The question is this. At which biaxial strain in the (0001) plane does the mean nearest-neighbour distance of InSe (R3m) reach 2.6643 Å, within 0.0010 Å? We answer it with calculations using rev-vdW-DF2 in VASP 6.6.1. Not every setting can be computed. The runs are limited to -3, -2, -1 and 0 %.

A first calculation at 0 % gives 2.6735 Å. Here the result is too high. Since stretching a crystal usually moves its atoms apart, we can tell where to look rather than guess. The next run uses −2 %, and it yields 2.6549 Å.

A straight line through the last two runs reaches the target at about −1.0 %. The nearest available setting is −1 %, which gives 2.6641 Å. That value is near enough to the target, so we stop after three runs.